**A wanted band gap among crystals that contain selenium: search notes**

I go through 14 crystals that contain selenium one by one, calculating the band gap with HSE06 in VASP 6.6.1, until one is within 0.1 eV of 2.6 eV. Structure relaxation was done earlier, with PBE.

The mean atomic mass of each candidate, known before the search:

```
candidate,mean atomic mass (u)
Cd5HgSe3S3 (Pm),91
Pb7Se5S2 (R-3m),136
GePb4Te2Se3 (Cm),139
Pb2SeS (P4/mmm),131
Zn2TeSe (P3m1),84
Mg2SeS (F-43m),40
Sc2GeTe2Se2 (Imm2),82
Ba2Se3S (P1),91
NaLi2TiCuSe4 (P-42m),52
Mg4CdSe5 (I-4m2),60
CoCu2SnSe4 (C2),78
Zn3Te2Se (P3m1),88
LiGaSeS (I2_12_12_1),47
Zn2SeS (P-4m2),60
```

In earlier results for crystals that contain selenium, mean atomic masses and band gaps mostly move in opposite directions, a higher mean atomic mass with a smaller band gap. That guides which candidate I try.

1. I start with Pb2SeS: 0.8 eV.
2. Below target, so I go to CoCu2SnSe4, with a lower mean atomic mass of 78 u, and get 0.9 eV.
3. Too low, so next a crystal with a lower mean atomic mass: Mg2SeS, at 40 u. It gives 3.7 eV.
4. Taking the last two results as a straight line, the target lies at a mean atomic mass near 55 u, so I calculate NaLi2TiCuSe4 (52 u) next: 2.6 eV.

This is the crystal I was looking for, and the search ends after four runs.